A prescribed mean nearest-neighbour distance for Y2AlFeO6 (Fm-3m) and the pressure required to reach it

The pressure at which the mean nearest-neighbour distance of Y2AlFeO6 (Fm-3m) attains 1.9784 Å, to within 0.0030 Å, is to be determined. For this purpose, calculations are carried out with PBE using Quantum ESPRESSO. The settings open to calculation are restricted to 0, 5, 10 and 20 GPa.

The search is begun at 0 GPa, where 2.0094 Å is obtained. Because the current result is too high and pressure usually brings the atoms closer together, the search proceeds to 5 GPa. The value found there is 1.9937 Å.

A linear estimate from the last two runs places the target at about 9.9 GPa. The run is therefore made at 10 GPa, the nearest available setting, and yields 1.9794 Å. The tolerance is thereby met, and no further runs are needed.